At which strain along [0001] under uniaxial stress does the mean nearest-neighbour distance of TiSi6C7 (R3m) reach 1.9273 Å, within 0.0006 Å? Calculations with GFN1-xTB in tblite answer this. For this question the available settings are -1.5, -0.75, 0, +0.75 and +1.5 %. No other values can be computed.

The result of the first run, at -0.75 %, is 1.9251 Å. Here the value is too low, and stretching a crystal usually moves its atoms apart. This points to 0 % as the next setting, which yields 1.9275 Å. This is within the tolerance of the target, so the search ends after two runs.